Among 10 crystals that contain oxygen, I searched for one with a mean nearest-neighbour distance of 1.9641 Å, within 0.0100 Å. The calculations used SevenNet-0 in SevenNet 0.13.0, one candidate per run.

Each candidate's mean atomic mass is already available. I list them below.

| candidate | structure | mean atomic mass (u) |
|---|---|---|
| TiMnO4 | Cmmm | 27.80 |
| La2RuBiO6 | R3 | 68.39 |
| TiRuPb2O6 | Fm-3m | 65.93 |
| Y2GaInO6 | P-6m2 | 45.83 |
| CaTi2PbO6 | P4/mmm | 43.90 |
| KNaTa2O6 | P4/mmm | 52.00 |
| TaPb2BiO6 | Fm-3m | 90.03 |
| AlGaCu2O4 | Pc | 35.97 |
| AlInO3 | I4/mcm | 37.96 |
| NbCuO3 | R3c | 40.89 |

The choice was guided by earlier results for crystals that contain oxygen. In those, a higher mean atomic mass mostly came with a larger mean nearest-neighbour distance. The first candidate is TiMnO4. Its mean nearest-neighbour distance comes out as 1.9298 Å. That is too low. So the next candidate has a higher mean atomic mass: AlGaCu2O4, at 35.97 u. It gives 1.8518 Å. The rule of thumb doesn't hold for AlGaCu2O4. Its result moved away from the target, so mean atomic mass is not the whole story. Since the result falls short of the target, the next candidate is chosen with a higher mean atomic mass. This is KNaTa2O6, with a mean atomic mass of 52.00 u, and its calculation yields 2.1623 Å. The last two results, on a straight line, reach the target at a mean atomic mass near 41.77 u. Among the candidates left, NbCuO3 is nearest with 40.89 u. It comes out at 1.9710 Å. That matches the target of 1.9641 Å. The search ends with this crystal, after four runs.